W (bcc): pressure required for a specified Drude plasma energy

Target: a Drude plasma energy of 7.60 eV for W (bcc), within 0.03 eV. Setting varied: pressure. Each run is calculated with PBE in VASP. Only the settings 0, 5, 10 and 20 GPa are supported for runs.

The first run, at 0 GPa, gives 7.43 eV.

With the first run at an end of the range and its value too low, only one direction is left to explore. The workflow continues with 5 GPa: 7.59 eV.

The result matches the target 7.60 eV within the tolerance, so no further runs are needed.